**Pressure required for a given lattice parameter b of YScAlN3 (Imm2)**

Calculations with MACE-MPA-0+D3(BJ) in MACE are used to find the pressure that brings the lattice parameter b of YScAlN3 (Imm2) to 4.5655 Å within 0.0070 Å. Calculations are available only at the following settings: 0, 4, 8 and 12 GPa.

The starting point is 0 GPa. The result there is 4.6231 Å. With the result too high, the next setting is chosen on the side indicated by physics: pressure usually shortens the lattice parameters. The run at 8 GPa returns 4.5503 Å. The target lies between the results at 0 GPa and 8 GPa, so the next run is made at 4 GPa, between the two. It gives 4.5839 Å. The neighbouring settings 4 GPa and 8 GPa give results on either side of 4.5655 Å, and both miss the tolerance. The best available setting is therefore 8 GPa, with 4.5503 Å. On a straight line between the two results, the target corresponds to about 6.2 GPa.